## Target band gap of Sr3ZrTi2O9 (P4/mmm): search over pressure

Sought: the pressure that gives Sr3ZrTi2O9 (P4/mmm) a band gap of 1.844 eV, within 0.006 eV. All runs were made with PBE in Quantum ESPRESSO 7.5. No settings other than 0, 2, 4 and 8 GPa were considered in the calculations.

First, a run at 0 GPa is performed, giving 1.782 eV.

A value that was too low was obtained in the first run, which used one of the two extreme settings. The remaining candidates all lay on one side, and 2 GPa was taken next. The result was 1.814 eV.

By a linear estimate from the last two runs, the target lies at about 3.9 GPa. The run is made at the nearest available setting, 4 GPa, and gives 1.846 eV.

The deviation from the target is within the tolerance. The search was therefore closed.